# Searching crystals of space group I-4m2 that contain arsenic for a chosen formation energy

Let's find which of 12 crystals of space group I-4m2 that contain arsenic reaches a formation energy of −0.1780 eV/atom, within 0.0200 eV/atom. The formation energy of each candidate comes from LDA in CP2K 2026.2, one at a time.

We can start from what earlier calculations tell us, namely the mean nearest-neighbour distance of each candidate:

| candidate | mean nearest-neighbour distance (Å) |
|---|---|
| Al3AsP2 | 2.3708 |
| Ga3AsN2 | 2.0559 |
| Al3SbAs2 | 2.4862 |
| Al2GaAs2P | 2.3988 |
| Ga2InAs2P | 2.4347 |
| Al3As2P | 2.4001 |
| Ga3As2P | 2.3927 |
| Ga3Sb2As | 2.5450 |
| Ga3AsP2 | 2.3610 |
| AlIn2Sb2As | 2.6444 |
| Al5As2P3 | 2.3749 |
| Y2AsPO8 | 1.7233 |

The choice is guided by earlier results for crystals of space group I-4m2 that contain arsenic, in which a larger mean nearest-neighbour distance mostly came with a higher formation energy. Let's begin with Y2AsPO8. Its formation energy is −2.9737 eV/atom. Too low. We go to a larger mean nearest-neighbour distance and take AlIn2Sb2As, whose mean nearest-neighbour distance is 2.6444 Å. That gives −0.1601 eV/atom. That is within the tolerance, so this crystal is the one we were looking for, found after two runs.